Si2GeSn3N8 (Pm): matching a target band gap by adjusting the share of Sn replaced by Zr

The question here is at which share of Sn replaced by Zr the band gap of Si2GeSn3N8 (Pm) reaches 1.508 eV, within 0.020 eV. We answer it with PBEsol calculations in VASP. Runs can be done at 0, 33.3, 66.7 and 100 %, but not at any setting in between or beyond.

The search begins at 33.3 %, with a result of 1.355 eV. That is too low, and one run does not show which way to go, so a second run is made at 100 %. It gives 1.648 eV. A linear estimate from the last two runs points to about 68 %. We use 66.7 %, the nearest setting we can run, and obtain 1.518 eV. That meets the target of 1.508 eV. The search is complete after three runs.